We want the shortest interatomic distance of WSi2 (I4/mmm) to come to 2.54 Å, give or take 0.01 Å, by changing the uniaxial strain along z. Each run is a calculation with LDA in the unnamed plane-wave code. Only the following settings are available for runs: -3, -2.5, -2, -1.5, -0.5 and 0 %.

The first run, at -2.5 %, gives 2.51 Å. Our current result is too low. We know that stretching a crystal usually moves its atoms apart, and this tells us to move to -2 %. There the value is 2.52 Å. Not far enough yet. The next setting along the same direction is -1.5 %, and it gives 2.54 Å. The value falls within the tolerance, so no further runs are needed. In all, the search took three runs.

Here is the full list of runs from this exercise, kept in the order of calculation.

\begin{tabular}{lr}
\hline
strain (\%) & shortest distance (Å) \\
\hline
-2.5 & 2.51 \\
-2 & 2.52 \\
-1.5 & 2.54 \\
\hline
\end{tabular}